Which of the crystals that contain gallium has the wanted Young's modulus?

The task is to pick from 16 crystals that contain gallium the one whose Young's modulus comes within 8 GPa of 353 GPa. Calculations with PET-OMat-S in UPET 0.3.1 are run for one candidate at a time.

Earlier calculations give the formation energy of each candidate, as listed in the table below.

```
candidate         structure  formation energy (eV/atom)
TiGa3In2Sb6            Pmm2                      −0.049
Ga4InSb4As              R3m                      −0.133
GaIn3Sb2As2            Pmm2                      −0.159
Al2GaPd2Pt             Cmmm                      −0.766
Al2GaBN4              I-42m                      −1.023
YGa2Pt2              I4/mmm                      −0.873
GaAlSb2              Pmn2_1                      −0.139
Ga2Ni3Sn2              C2/m                      −0.262
AlGa10InSb8As4           P1                      −0.181
Ga3SbPN                Imm2                      −0.054
GaIn4Sb3As2              Cm                      −0.159
GaAg6Sn               P-6m2                      −0.010
Sc2GaIn3N6               Cm                      −0.479
AlGa2P2N               Imm2                      −0.446
Al3Ga2In3PN7             Cm                      −0.486
Ga2Pb           cubic Laves                       0.051
```

Earlier results for crystals that contain gallium show that formation energy and Young's modulus mostly move in opposite directions, so that a higher formation energy tends to go with a smaller value of Young's modulus. We use this to guide the choice among the candidates.

1. First we calculate Al3Ga2In3PN7 and obtain a Young's modulus of 166 GPa.
2. We are below the target and therefore move to a lower formation energy. For Al2GaBN4, at −1.023 eV/atom, we find 356 GPa.

We have therefore found the crystal we were looking for, after two runs in total.